# Tuning the minimum direct gap of GaAs (zinc blende) by pressure

For GaAs (zinc blende), we search for the pressure that gives a minimum direct gap of 1.185 eV within 0.040 eV. The runs use PBE in Elk. All geometries had been optimized with PBEsol before this work. Calculations are available only at 0, 2, 4 and 8 GPa.

The search begins at 4 GPa, with a result of 0.880 eV. Too low so far. With one run, the way is unclear. We test 0 GPa, which gives 0.493 eV. A linear estimate from the last two runs gives about 7.2 GPa. We run at 8 GPa, the closest setting, and obtain 1.208 eV. The result lies within the tolerance. The search ends after three runs.